The aim here is a Fermi velocity of 4.793 ×10⁵ m/s for TaWN2 (Pmm2), accurate to 0.040 ×10⁵ m/s, and the setting to vary is the biaxial strain in the (100) plane. All runs use PBE in GPAW 26.7.0. We should keep in mind that runs can only be made at the following settings: -3, -1.5, 0, +1.5 and +3 %.

Starting at 0 %, we find 5.035 ×10⁵ m/s. We are too high, but one run does not show which direction lowers the value. A second run at +3 % gives 4.646 ×10⁵ m/s. From a linear estimate based on the last two runs, the target should lie near +1.9 %. The run at +1.5 %, as close as the settings allow, gives 4.805 ×10⁵ m/s. The value at +1.5 %, 4.805 ×10⁵ m/s, meets the target of 4.793 ×10⁵ m/s, so we stop after three runs.

In order of execution, the runs discussed so far are summarised below.

| strain (%) | mean Fermi velocity (×10⁵ m/s) |
|---|---|
| 0 | 5.035 |
| 3 | 4.646 |
| 1.5 | 4.805 |